## Strain along [001] under uniaxial stress and the band gap of BaSn2PbO6 (P4/mmm)

At which strain along [001] under uniaxial stress does the band gap of BaSn2PbO6 (P4/mmm) reach 0.86 eV, within 0.01 eV? Calculations with PBE in GPAW 26.7.0 answer this. We can compute results at -0.5, 0, +0.5 and +1 %, and at no other setting.

The search begins at -0.5 %, with a result of 0.90 eV. The search started from an extreme setting. That run gave a value that was too high. All remaining settings therefore lie on one side. The next choice was +0.5 %, which gave 0.83 eV.

A linear estimate from the last two runs points to about +0.07 %. We run the closest setting, 0 %, and get 0.86 eV. This is close enough to the target of 0.86 eV. The search stops here.